Runs with PBEsol in SIESTA 5.4.2 were made to find the biaxial strain in the (100) plane at which Ti2N2O (Cmc2_1) had a density of 2.888 g/cm³, within 0.007 g/cm³. Only the settings -3, -2, -1 and 0 % were available for the runs.

Starting at 0 %, the calculated value was 2.868 g/cm³. At this point the result was too low. It is known that stretching a crystal usually lowers its density. The search therefore moved to -1 %, which gave 2.902 g/cm³. Between the neighbouring settings -1 % and 0 % the result crossed the target of 2.888 g/cm³, but neither setting gave a value within the tolerance, so no setting was found. The closest was -1 % at 2.902 g/cm³. On a straight line between the two results, the target was reached at about -0.6 %.